Using vdW-DF-cx in SIESTA, we calculate the effective hole mass of 10 crystals of space group Cm one by one until one reaches 0.175 mₑ within 0.020 mₑ.

For each candidate, the band gap from earlier calculations is listed below.

```
candidate      band gap (eV)
GaAlSb2                0.372
Sc2Al3InN6             1.592
MgZn5O6                1.256
Cs2Y2Hg2Se3S3          1.735
AlGa2SbAs2             0.424
GaAlAs2                0.913
GaAlP2                 1.590
Cd4TeSe3               0.466
GaAlN2                 2.926
Mg2ZnHgTe4             1.099
```

Among crystals of space group Cm, a larger band gap has mostly gone with a larger effective hole mass in earlier results, and the choice follows this.

GaAlN2 comes first and gives 0.566 mₑ. Since the value is too high, we pick Sc2Al3InN6, whose band gap is smaller at 1.592 eV. The result is 0.735 mₑ. Contrary to the rule of thumb, Sc2Al3InN6 moved the result away from the target. Band gap alone does not decide it, and we go on. Since the value is too high, we pick AlGa2SbAs2, whose band gap is smaller at 0.424 eV. The result is 0.082 mₑ. Linear estimate from the last two results: band gap about 0.590 eV. Nearest remaining: Cd4TeSe3, with 0.466 eV, giving 0.185 mₑ. With the target, 0.175 mₑ, met, this is the crystal sought. The search ends after four runs.